Target: minimum direct gap of 4.350 eV, tolerance 0.200 eV, among 14 crystals of three elements. Minimum direct gap is computed per candidate, using HSE06@PBE in GPAW. The crystal structures used here had been relaxed with LDA. Known mean atomic mass for each candidate:

```
candidate  structure  mean atomic mass (u)
Li2ICl          R-3m                    44
BaAu2Se4      I4_1/a                   121
AlGa3Sb4          Cm                    90
Ge5Te4S           Cm                    91
SrMgO2          R-3m                    36
Mg3ZnS4       P4/mmm                    33
CaZrO3          Pnma                    36
Tl2TeCl6       Fm-3m                    83
Pb2SeS          C2/m                   131
Zn3SeS2           Cc                    57
BaSrO2          R-3m                    64
SnSiO4          Cmmm                    35
Ag2ICl          R-3m                    95
Si2Ge3Sn        Imm2                    65
```

The choice follows a trend seen before in crystals of three elements. A higher mean atomic mass there mostly means a smaller minimum direct gap.

The first crystal calculated is BaAu2Se4, with a minimum direct gap of 0.988 eV.

Result too low. Next candidate BaSrO2, mean atomic mass 64 u, lower than before. Result 4.003 eV.

Linear estimate: mean atomic mass near 57 u. Zn3SeS2, at 57 u, is nearest among those left and gives 3.211 eV.

Zn3SeS2 moves away from the target despite its mean atomic mass. The rule of thumb is only rough. Result too low. Next candidate SrMgO2, mean atomic mass 36 u, lower than before. Result 5.590 eV.

Straight-line estimate for mean atomic mass: 47 u. Of the remaining crystals, Li2ICl (44 u) comes closest. Result 4.269 eV.

The result is close enough to 4.350 eV, so this crystal is the one. Search finished.